This section determines the strain along [0001] under uniaxial stress for which the Fermi velocity of Li (R-3m) is 7.62 ×10⁵ m/s within 0.01 ×10⁵ m/s. All runs use BLYP in SIESTA 5.4.2. Runs are available at -1, 0, +1 and +2 % and at no intermediate or further settings.

The run at +2 % is the first and gives 7.75 ×10⁵ m/s. With the first run at the edge of the range giving too high a value, the search could only move in one direction. 0 % was therefore used next and gave 7.65 ×10⁵ m/s. The straight line through the two most recent results crosses the target at about -0.6 %. At -1 %, the nearest setting available, the result is 7.62 ×10⁵ m/s. The result is within the tolerance, which ends the search. In total, three runs were needed.